Among 11 crystals of space group C2/m that contain tungsten, one with a volume per atom of 14.54 Å³ (tolerance 0.20 Å³) is sought. Candidates are calculated one by one using PBEsol in GPAW 26.7.0.

Values of mean atomic mass, available for all candidates, are given in the following table.

| candidate | mean atomic mass (u) |
|---|---|
| V2W3 | 131 |
| TiTa2W2C5 | 84 |
| WP2 | 82 |
| WMo | 140 |
| Pd2W3Si4 | 97 |
| Ta2Nb3WC6 | 75 |
| W5Te8 | 149 |
| Ag3W5 | 155 |
| NbW3Si8 | 72 |
| TaW7 | 183 |
| Ta2WMo2 | 148 |

Among crystals of space group C2/m that contain tungsten, a higher mean atomic mass has mostly gone with a larger volume per atom in earlier results, and the search uses this to choose the next candidate.

First candidate: NbW3Si8. Calculated volume per atom: 13.65 Å³.

Since the result is below target, WP2 is chosen for its higher mean atomic mass of 82 u. It gives 14.46 Å³.

The search ends here with this crystal. Total: two runs.